Searching crystals that contain gallium for a given volume per atom

This section searches 11 crystals that contain gallium for a volume per atom of 12.4 Å³, with a tolerance of 0.6 Å³. We compute the volume per atom of one candidate after another with PET-MAD-S 1.6 in UPET. We know the mean atomic mass of all candidates in advance, as the table below shows.

```
candidate,mean atomic mass (u)
AlGa4P5 (R3m),46
GaSbTeS2 (Imm2),77
YAl2GaN4 (P-42m),34
AlGaAsP (Pmc2_1),51
Ga4SbAs2P (Pm),73
AlGaCu6F12 (R-3m),35
Al3Ga3BiSb3As2 (Cm),85
LiGaTe2 (I-42d),83
Ga2SbN (Cm),69
Ga3AsP2 (I-4m2),58
TiGaAgRu (I-4m2),82
```

Earlier results for crystals that contain gallium show that those with a higher mean atomic mass mostly have a larger volume per atom. This guides the choice of candidates.

The search starts with Ga2SbN. Its volume per atom is 18.6 Å³. Too high a value calls for a lower mean atomic mass. With 51 u, AlGaAsP fits, and its calculation yields 21.6 Å³. Contrary to the rule of thumb, AlGaAsP takes us further from the target. The mean atomic mass alone does not decide the outcome, and the search goes on. We are above the target and move to YAl2GaN4, whose mean atomic mass of 34 u is lower. This gives 12.4 Å³. This is the crystal the search looks for, and the search ends after three runs.